Screening of crystals of space group P4/mmm for a target volume per atom

To identify a crystal with a volume per atom of 11.09 Å³ (tolerance 0.70 Å³) among 9 crystals of space group P4/mmm, PBE calculations were run in VASP 6.6.1 for one candidate at a time.

For all candidates, the mean atomic mass had been determined previously. The values are listed below.

| candidate | mean atomic mass (u) |
|---|---|
| Na2BrF | 36 |
| TiZnBi2O6 | 63 |
| NaGdGa6 | 75 |
| ZnAgRe2 | 136 |
| La2Y2Bi3Sb | 151 |
| CoNi6Pt | 76 |
| TlAuBi2 | 205 |
| Mg2VMnO6 | 25 |
| InAuSe | 130 |

Earlier results for crystals of space group P4/mmm had shown a tendency for those with a higher mean atomic mass to have a larger volume per atom as well, and the search made use of this. The first candidate was ZnAgRe2, for which the volume per atom came out as 15.33 Å³. The result was too high, so a crystal with a lower mean atomic mass was chosen next: InAuSe, with a mean atomic mass of 130 u. It gave 28.96 Å³. The result of InAuSe did not follow the expected trend and moved away from the target. This indicated that the mean atomic mass did not account for everything, and the search proceeded. The next candidate, Na2BrF, was chosen for its lower mean atomic mass of 36 u, because the previous value was too high. It gave 21.50 Å³. As the last result was too high, the search moved to a lower mean atomic mass and took Mg2VMnO6 (25 u), giving 10.43 Å³. This crystal met the requirement, and the search ended after four runs.